A screen of crystals that contain carbon for a chosen shear modulus

Among 9 crystals that contain carbon, the workflow searches for one with a shear modulus of 149.2 GPa within 4.0 GPa. The shear modulus is obtained from PET-MAD-S 1.6 calculations in UPET, one candidate at a time. Before the search begins, the formation energy of each candidate is taken from earlier calculations and listed in the table that follows.

```
candidate   structure  formation energy (eV/atom)
Hf2Ta3C5         R-3m                      -0.902
HfNb4C2N3        R-3m                      -1.060
Nb4P3C           P3m1                      -0.770
HfTi3As3C         R3m                      -0.908
Ta4WMoC2N4         Cm                      -0.720
ZrSi5Ge4C2         Pm                       0.145
VWC             I-4m2                      -0.244
NbV2CN2            Pm                      -0.836
Ga2CS            P3m1                      -0.186
```

Previous results for crystals that contain carbon point to a common trend, in which candidates with a higher formation energy mostly have a lower shear modulus. This trend is used to pick the next candidate. The first candidate is ZrSi5Ge4C2, with a calculated shear modulus of 46.4 GPa. Since the value is too low, a candidate with a lower formation energy is chosen next. This is Hf2Ta3C5, whose formation energy is -0.902 eV/atom, and its result is 155.3 GPa. The last two results, joined by a straight line, meet the target at a formation energy of about -0.843 eV/atom. Of the remaining crystals, NbV2CN2 (-0.836 eV/atom) is closest. It gives 151.1 GPa. This value matches 149.2 GPa within the tolerance, so this crystal is the one that was looked for.